The task is to identify, among 10 sheets that contain phosphorus, a crystal whose minimum direct gap equals 1.33 eV within 0.04 eV. Calculations are performed with rVV10 in the unnamed code for one candidate at a time.

Earlier calculations provide the mean nearest-neighbour distance for every candidate, and these values are collected in the table below.

| candidate | form | mean nearest-neighbour distance (Å) |
|---|---|---|
| AlB3P4 | 2 layers | 1.938 |
| ZrTiP2Cl2 | 2 layers | 2.508 |
| GaAsP2Se6 | single layer | 2.384 |
| Cd2AsPSe6 | single layer | 2.410 |
| BP | 2 layers | 1.858 |
| AgBP2S6 | 2 layers | 2.058 |
| SiP | 3 layers | 2.292 |
| Ge3As2P | single layer | 2.439 |
| Sn2AsPCl2 | single layer | 2.444 |
| MgPSe3 | 3 layers | 2.345 |

Among sheets that contain phosphorus, a larger mean nearest-neighbour distance has in earlier results mostly gone together with a larger minimum direct gap. The search uses this to decide which candidate to try.

As the first candidate we take Cd2AsPSe6. Its minimum direct gap comes out at 1.03 eV. This is too low, so the next candidate should have a larger mean nearest-neighbour distance. We choose ZrTiP2Cl2, whose mean nearest-neighbour distance is 2.508 Å, and obtain 1.32 eV. This lies within the tolerance around the target of 1.33 eV, so this crystal is the one sought, found after two runs.